We want to know at which share of Ga replaced by Al the density of Ga3SbAs2 (Imm2) comes to 3.9 g/cm³, allowing a deviation of 0.1 g/cm³. Calculations with PET-OMat-S+D3(BJ) in UPET give the answer. The runs can only be made at the following settings: 0, 33.3, 50, 83.3 and 100 %.

At 50 %, the first run gives a value of 4.7 g/cm³. The value is above the target. With only one run, the direction is not yet known, so we try 0 % next, which gives 5.4 g/cm³. The value moved in the wrong direction, so we try 100 %, on the opposite side. It gives 3.9 g/cm³. With this result close enough to 3.9 g/cm³, the search ends after three runs.

The following table shows each of the runs described above, in chronological order.

| share replaced (%) | density (g/cm³) |
|---|---|
| 50 | 4.7 |
| 0 | 5.4 |
| 100 | 3.9 |